Using PBE in GPAW, the c-axis product of resistivity and mean free path is calculated candidate by candidate until one of the 10 crystals that contain tantalum comes within 0.30 ×10⁻¹⁶ Ω m² of 14.00 ×10⁻¹⁶ Ω m².

For each candidate, the Fermi velocity is already known from earlier calculations:

| candidate | structure | mean Fermi velocity (×10⁵ m/s) |
|---|---|---|
| TaGa2 | P6/mmm | 4.43 |
| TaWN | P3m1 | 6.01 |
| HfTaC2 | P-3m1 | 5.97 |
| TaNbC2 | P4/mmm | 8.49 |
| TaNbC2 | P-3m1 | 4.19 |
| HfTaC2 | R-3m | 7.38 |
| TaWGe | P3m1 | 4.50 |
| TiTaAg2 | P4/mmm | 4.19 |
| ZrTaGe2 | R-3m | 4.42 |
| TaRe | P4/nmm | 3.64 |

Earlier results for crystals that contain tantalum show that those with a higher Fermi velocity mostly have a smaller c-axis product of resistivity and mean free path. This guides the choice of candidates.

A first calculation for TaNbC2 (P4/mmm) yields a c-axis product of resistivity and mean free path of 7.19 ×10⁻¹⁶ Ω m². Since the value is below the target, a candidate with a lower Fermi velocity is chosen: HfTaC2 (P-3m1), at 5.97 ×10⁵ m/s. Its result is 13.98 ×10⁻¹⁶ Ω m². This crystal is the one that was looked for, found after two runs.